The question addressed was which of 10 crystals of three elements would have a band gap of 1.063 eV with a tolerance of 0.100 eV. Calculations with PBEsol+D3(BJ) in VASP were performed on one candidate at a time.

Previously calculated values of the formation energy for the candidates were as follows.

```
candidate,structure,formation energy (eV/atom)
Cd5TeSe4,I-4m2,-0.43
Cd3PbTe4,P-43m,-0.16
As2TeC2,P-3m1,0.82
NaHS,P2_1/m,-0.80
NaHS,R3m,-0.79
Hg5TeSe4,I-4m2,-0.11
Zn5TeSe4,I-4m2,-0.53
Mg2SbN3,Cmc2_1,-0.56
Al4AsP3,P-43m,-0.47
InBP2,P-4m2,0.06
```

The choice of candidates was guided by earlier results for crystals of three elements, in which the band gap was mostly smaller where the formation energy was higher.

Starting with Cd5TeSe4, the calculation gave 0.430 eV. Being too low, the result led to the choice of Mg2SbN3, a crystal with a lower formation energy of −0.56 eV/atom, which yielded 1.481 eV. A linear estimate based on the last two results gave a formation energy of about −0.51 eV/atom. The candidate Zn5TeSe4, with −0.53 eV/atom, was closest and resulted in 1.105 eV. The value agreed with the target of 1.063 eV, so this crystal was taken as the one sought.